Target: a lattice parameter a of 7.5041 Å for Th2Zn (I4/mcm), within 0.0300 Å. The share of Th replaced by La is varied. Runs use PBEsol in the unnamed code. Runs are available only at 0, 25, 50, 75 and 100 %.

Starting at 25 % gives 7.5648 Å. The value is above the target. With one run the direction is not known, so the second run is at 0 %. Result: 7.4932 Å. This meets the target of 7.5041 Å. No further runs. Interpolating between the runs gives about 3.8 % for exactly 7.5041 Å.